### Finding the share of Pt replaced by Pd that gives PtS (P4_2/mmc) the wanted bulk modulus

At what share of Pt replaced by Pd does PtS (P4_2/mmc) reach a bulk modulus of 144.1 GPa, within 2.0 GPa? To find out, I run calculations with r2SCAN in VASP 6.6.1. For reference, the settings that can be run are 0, 25, 50, 75 and 100 %. Values in between cannot be computed directly.

At 25 % the result is 135.1 GPa. The result lies below the target, and the direction is not yet known. A run at 75 % gives 118.2 GPa.

The last step went the wrong way, so the next run is at 0 %, on the other side. It gives 144.9 GPa. With this result inside the tolerance, the search is complete after three runs. An interpolation between runs gives about 2.0 % for exactly 144.1 GPa.